The task is to find which of 9 crystals of three elements has an estimated Vickers hardness of 4.56 GPa, within 0.09 GPa. The estimated Vickers hardness is calculated with PET-OMat-S in UPET 0.3.1, one candidate at a time. For each candidate, the volume per atom is already known from previous calculations, and the table below gathers them.

| candidate | volume per atom (Å³) |
|---|---|
| GaIn4As5 (Imm2) | 28.4 |
| In6AsP5 (P3m1) | 27.0 |
| Al4SbAs3 (P3m1) | 25.1 |
| Al2AsP (Cm) | 22.2 |
| Al7As6P (R3m) | 23.1 |
| AlGa5As6 (P3m1) | 23.8 |
| Ga5InP6 (P3m1) | 21.8 |
| Si5Ge6Sn (Pm) | 23.1 |
| Al5As2P3 (Imm2) | 21.9 |

Within crystals of three elements, earlier results show a larger volume per atom mostly paired with a lower estimated Vickers hardness, and this is what guides the choice here. The first candidate is GaIn4As5, whose estimated Vickers hardness comes out as 4.06 GPa. Too low. Following the rule of thumb, we choose Al4SbAs3, whose volume per atom of 25.1 Å³ is smaller, and find 5.19 GPa. Joining the last two results by a straight line, we expect the target at a volume per atom of about 26.9 Å³. Among those left, In6AsP5 (27.0 Å³) is nearest and gives 4.54 GPa. Since the result is within the tolerance, the search has found its crystal.